## Locating the pressure at which Ti2VCu3 (P3m1) attains a given volume per atom

This section reports on a search for the pressure at which Ti2VCu3 (P3m1) attains a volume per atom of 12.15 Å³, with a tolerance of 0.03 Å³. All runs use LDA in VASP. Only the settings 0, 2, 4, 6 and 8 GPa are open to calculation in the present work.

The initial run was made at 6 GPa and produced 12.29 Å³.

Because pressure lowers the volume per atom, a value that is too high indicates which side of the range to pursue. The run at 8 GPa was chosen on that basis and yields 12.15 Å³.

The result is within the tolerance, so no further runs are required.